### Selecting from crystals that contain silicon by maximum zone-centre phonon frequency without LO shift

From a set of 14 crystals that contain silicon, a crystal with a maximum zone-centre phonon frequency without LO shift of 657.0 cm⁻¹, within 20.0 cm⁻¹, is to be found. For this, WC calculations in GPAW are carried out on one candidate after another. The mean nearest-neighbour distance of each candidate is known from earlier calculations and is listed below.

| candidate | mean nearest-neighbour distance (Å) |
|---|---|
| CrSi2 (fluorite) | 2.429 |
| Si5Ge3 (Amm2) | 2.376 |
| Si3C5 (P-43m) | 1.734 |
| SiSn (zinc blende) | 2.596 |
| SiGe (wurtzite) | 2.401 |
| SiSn (wurtzite) | 2.591 |
| BeCdSi2As4 (I-4) | 2.347 |
| SiGe (zinc blende) | 2.406 |
| BaSi2 (P4_332) | 2.744 |
| TaPtSi (half-Heusler) | 2.581 |
| ZrSiS (P4/nmm) | 2.592 |
| In2Si (antifluorite) | 2.878 |
| SiPb2O4 (I4/mmm) | 2.037 |
| SiC (wurtzite) | 1.887 |

Among crystals that contain silicon, earlier results indicate that a larger mean nearest-neighbour distance mostly goes with a lower maximum zone-centre phonon frequency without LO shift. The search uses this as a guide. For In2Si, the first candidate, the result is 178.7 cm⁻¹. To bring the result up, a candidate with a smaller mean nearest-neighbour distance is needed. The next calculation is for SiPb2O4, with a mean nearest-neighbour distance of 2.037 Å, and gives 649.9 cm⁻¹. This crystal is therefore the one sought, and the search ends here.